Using FLEUR MaX-R8.1 with LDA (VWN), we calculate the density of states near the Fermi level of 13 crystals that contain hafnium one at a time, until one reaches 0.92 states/eV per atom within 0.03 states/eV per atom. Before these calculations, the crystal structures were relaxed with PBEsol.

Each candidate's mean atomic mass is known beforehand and given below.

| candidate | structure | mean atomic mass (u) |
|---|---|---|
| HfTaVC2 | R3m | 87 |
| HfTaVC3 | P3m1 | 74 |
| HfH2 | I4/mmm | 60 |
| HfCo2Pt2 | I4/mmm | 137 |
| CeHfN2 | P4/mmm | 87 |
| HfTaN2 | P-6m2 | 97 |
| Zr2HfC3 | P-3m1 | 66 |
| Hf3SiN4 | Pm-3m | 77 |
| HfNi2Si2 | I4/mmm | 70 |
| HfTaC2 | R-3m | 96 |
| Hf2MnCo | P4/mmm | 118 |
| Hf8Cr | I4/mmm | 164 |
| HfTaO4 | P4/mmm | 71 |

For crystals that contain hafnium, earlier results mostly pair a higher mean atomic mass with a higher density of states near the Fermi level. Candidates are picked with this in mind.

For Hf8Cr, the first candidate, the result is 1.49 states/eV per atom.

Above target, so we choose a lower mean atomic mass. Hf2MnCo (118 u) gives 0.57 states/eV per atom.

The linear estimate from the last two results is a mean atomic mass of about 136 u. HfCo2Pt2, with 137 u, is nearest among those left and gives 0.93 states/eV per atom.

With this result, the crystal that was looked for is found after three runs.